We look for the strain along [100] under uniaxial stress at which Ba3Ti2SnO9 (Pmm2) has a minimum direct gap of 2.474 eV. A result within 0.005 eV of this counts as a match. All runs use PBE in GPAW 26.7.0. To answer this, we work with a short list of settings: -0.8, 0, +0.8 and +1.6 %. No other settings can be used for the runs.

To start, we run the calculation at 0 %. It gives 2.508 eV. This is too high. From one run alone we cannot tell which way to move, so a second run is made at +0.8 %. It gives 2.476 eV. That result lies within the tolerance, and we can stop here. The search took two runs.